Our question is this: which pressure brings the volume per atom of Ge2SnAs (Pmm2) to 19.9 Å³, to within 0.1 Å³? To find out, we run calculations with LDA in CP2K. One practical point before we go on: calculations can be done only at 0, 2, 4 and 8 GPa.

We start at 0 GPa and get 20.4 Å³. The value so far is too high. Since pressure lowers the volume per atom, the next run uses 4 GPa, and it gives 19.4 Å³. A straight line through the last two runs reaches the target at about 2.0 GPa. The nearest setting available is 2 GPa, and it gives 19.9 Å³. That is close enough to the target of 19.9 Å³, so the search stops here after three runs.